## Lattice parameter c of Sc2TaNbN4 (P3m1) tuned by pressure

Calculations with PBE in VASP were used to find the pressure that brought the lattice parameter c of Sc2TaNbN4 (P3m1) to 21.12 Å, within 0.01 Å. Settings available for the runs: 0, 2.5, 5, 7.5 and 10 GPa. Nothing in between could be run.

The first run, at 0 GPa, gave 21.24 Å. Result too high. Because pressure usually shortens the lattice parameters, the search moved to 2.5 GPa, which returned 21.18 Å. From a straight line through the last two points, the target lay at about 5.0 GPa. At 5 GPa, the nearest available setting, the result was 21.12 Å. That met the target within the tolerance. The search was closed after three runs.

All runs described above are listed below in the order they were made.

| pressure (GPa) | c (Å) |
|---|---|
| 0 | 21.24 |
| 2.5 | 21.18 |
| 5 | 21.12 |